Among 13 point defects in crystals that contain oxygen, one with a change in volume per atom of 8.2 %, within 0.4 %, is sought. Candidates are calculated one at a time with GFN1-xTB in tblite.

Earlier calculations supply the distance to the site's neighbours for all candidates, which are listed here.

```json
[
  {"candidate": "Ti2O", "crystal structure": "CdI2 type", "defect": "11.1% N", "mean distance to neighbours (Å)": 2.127},
  {"candidate": "RuO2", "crystal structure": "rutile", "defect": "25% Cd", "mean distance to neighbours (Å)": 2.269},
  {"candidate": "AlGa3O6", "crystal structure": "Cm", "defect": "16.7% Sn", "mean distance to neighbours (Å)": 2.204},
  {"candidate": "Ru2O3", "crystal structure": "C2/c", "defect": "4.17% F", "mean distance to neighbours (Å)": 2.285},
  {"candidate": "IrRu3O8", "crystal structure": "Pmmm", "defect": "6.25% N", "mean distance to neighbours (Å)": 1.906},
  {"candidate": "Ti4O5", "crystal structure": "I4/m", "defect": "6.25% Cd", "mean distance to neighbours (Å)": 2.523},
  {"candidate": "Ga2O3", "crystal structure": "C2/m", "defect": "Al-doped, cell of 30 atoms", "mean distance to neighbours (Å)": 1.825},
  {"candidate": "TiRu3O8", "crystal structure": "Cmmm", "defect": "Cl-doped, cell of 24 atoms", "mean distance to neighbours (Å)": 2.348},
  {"candidate": "Ga4SnO8", "crystal structure": "C2/m", "defect": "Al-doped, cell of 26 atoms", "mean distance to neighbours (Å)": 1.796},
  {"candidate": "TiO2", "crystal structure": "rutile", "defect": "12.5% In, +1.2% biaxial strain in the (001) plane", "mean distance to neighbours (Å)": 2.152},
  {"candidate": "Ga3InO6", "crystal structure": "Cm", "defect": "8.33% Si", "mean distance to neighbours (Å)": 1.660},
  {"candidate": "MgGa2O4", "crystal structure": "spinel", "defect": "Li-doped, cell of 28 atoms", "mean distance to neighbours (Å)": 2.011},
  {"candidate": "TiO", "crystal structure": "P-62m", "defect": "16.7% Pb", "mean distance to neighbours (Å)": 2.445}
]
```

Among point defects in crystals that contain oxygen, a larger distance to the site's neighbours mostly goes with a larger change in volume per atom, according to earlier results. The choice of candidate follows this.

Calculated first, Al-doped Ga2O3 gives a change in volume per atom of -0.2 %. The value falls short, so the next candidate has a larger distance to the site's neighbours: TiO with 16.7% Pb (2.445 Å), giving 8.6 %. This crystal is the one that was looked for, so the search ends here.